The task: find the biaxial strain in the (001) plane at which MgSn5O6 (P4mm) has an in-plane stress of 3.77 GPa, to within 0.40 GPa. We compute with r2SCAN+D3(BJ) in VASP. The set of possible settings consists of -2, -1, +1 and +2 % and nothing in between.

A first run at -1 % returns -2.01 GPa. The current result is too low. We use the fact that more stretching needs more tensile stress and choose +1 % as the next setting. This run gives 1.86 GPa. The last two runs, joined by a straight line, reach the target near +2.0 %. The run at +2 %, the nearest setting, returns 3.57 GPa. With this run the target 3.77 GPa is met within the tolerance. The search is complete after three runs.